We require the pressure that brings the maximum zone-centre phonon frequency without LO shift of YRu2Si2 (I4/mmm) to 429 cm⁻¹ (tolerance 3 cm⁻¹). Runs were made with UPET at the PET-OMat-S level. The settings that can be calculated are 0, 4, 8 and 12 GPa. Values in between cannot be run.

We began at 12 GPa, which gives 450 cm⁻¹.

Because the first setting was at the edge of the range and its value was too high, the remaining settings all lie in one direction. 4 GPa follows and returns 408 cm⁻¹.

On a linear estimate the target lies at roughly 8.0 GPa, so the next run was at 8 GPa. It gives 429 cm⁻¹.

8 GPa gives 429 cm⁻¹, which satisfies the target. In total, three runs were needed.